For WMoTe2Se2 (Pm), the strain along [100] under uniaxial stress giving a density of 8.164 g/cm³ within 0.006 g/cm³ is located with rev-vdW-DF2 calculations in VASP. Runs exist for -2, -1, 0, +1 and +2 % and for no other setting.

At 0 %, the first run yields 8.189 g/cm³. The result is too high. It is known that stretching a crystal usually lowers its density, which points to +2 %. The run at +2 % gives 8.133 g/cm³. A linear estimate from the last two runs puts the target at about +0.9 %. The nearest setting available is +1 %, which gives 8.161 g/cm³. The target of 8.164 g/cm³ is thus met within tolerance, after three runs.